The question: which of 13 crystals of space group R3 has a transverse speed of sound of 2.89 km/s, within 0.04 km/s? The transverse speed of sound is calculated with SevenNet-0 in SevenNet 0.13.0, one candidate at a time.

The candidates and their known mean atomic mass:

```
candidate       mean atomic mass (u)
Li2Ta3NbAg2O12                    53
LiInSn2O6                         46
Y3GaO6                            43
In3SbO6                           56
Li2HfWO6                          47
ZnSnBi2O6                         70
Ni3SO6                            30
CdCoSn2O6                         50
LuYSc2O6                          45
Ti2MnSnO6                         37
LiTaNbAgO6                        48
Ti2ZnNiO6                         32
LiZr2BiO6                         49
```

Earlier results for crystals of space group R3 show a trend. Those with a higher mean atomic mass mostly have a lower transverse speed of sound. We use this to guide the choice.

First candidate: Y3GaO6, with a transverse speed of sound of 3.29 km/s. The last result is too high. So the next candidate has a higher mean atomic mass: Li2Ta3NbAg2O12, at 53 u. It gives 2.47 km/s. Linear estimate from the last two results: mean atomic mass about 48 u. Closest remaining candidate LiTaNbAgO6 (48 u) gives 2.40 km/s. The result for LiTaNbAgO6 moved away from the target, against the rule of thumb. So the mean atomic mass is not all that counts. The search continues. We are below the target. We pick a crystal with a lower mean atomic mass. That is LiInSn2O6, with 46 u, and it gives 2.90 km/s. This crystal is the one sought. The search took four runs.